Rb5Br2Cl3 (Immm): reaching a target mean nearest-neighbour distance by varying the biaxial strain in the (001) plane

For Rb5Br2Cl3 (Immm), the task is to find the biaxial strain in the (001) plane at which the mean nearest-neighbour distance comes to 3.347 Å, give or take 0.001 Å. The runs were done with MACE-MPA-0 in MACE. Since the calculations can only be done at -0.5, 0, +0.5 and +1 %, the question really comes down to which of these settings gets closest.

Starting at 0 %, the value is 3.352 Å.

The current result is too high, and stretching a crystal usually moves its atoms apart. Putting those two together, the next setting to try was -0.5 %. It gave 3.347 Å. That is close enough to 3.347 Å, so no further runs were needed.